Suppose we need the volume per atom of Tl3AsS3 (R3m) to be 27.42 Å³, within 0.20 Å³. We find the pressure that achieves this by calculating with r2SCAN in GPAW 26.7.0 at one setting after another. Runs were not possible at arbitrary settings. We could use 0, 2, 4 and 6 GPa and no others.

To start, we try 6 GPa, which gives 23.25 Å³. The result so far is too low. Since pressure lowers the volume per atom, the next setting should lie on the side that corrects this, so we ran 2 GPa, which gave 25.46 Å³. Drawing a straight line through the last two results, we expect the target near -1.5 GPa. We take the closest setting we can, 0 GPa, and get 27.47 Å³. This meets the target within the tolerance, and the search stops here. All together, three runs were made.